### Screening crystals of space group R-3m for a target volume per atom

Target: a volume per atom of 19.6 Å³, within 0.6 Å³, among 15 crystals of space group R-3m. Calculations run one candidate at a time, with PBEsol in Quantum ESPRESSO 7.5.

Each candidate is listed with its mean atomic mass, which is already known.

| candidate | mean atomic mass (u) |
|---|---|
| V2CO | 32.5 |
| Zr2FeNi3 | 69.1 |
| TiNbC2 | 41.2 |
| CaCo4O8 | 31.1 |
| GeSb2Te2Se2 | 104.2 |
| BaTiF6 | 37.4 |
| HfTi | 113.2 |
| KScTe2 | 84.8 |
| HgPbO2 | 109.9 |
| Na2HCl | 20.6 |
| Au2ClO3 | 79.6 |
| Co3Ir | 92.3 |
| GaInO2 | 54.1 |
| WMoN2 | 77.0 |
| ZrVN2 | 42.5 |

Guide for the choice: in earlier results for crystals of space group R-3m, mean atomic mass and volume per atom mostly rise together, a higher mean atomic mass with a larger volume per atom.

WMoN2 is calculated first and gives 9.9 Å³. That is below the target, so the next candidate should have a higher mean atomic mass: HfTi, whose mean atomic mass is 113.2 u. It gives 19.3 Å³. Found after two runs: this crystal is within the tolerance of the target value.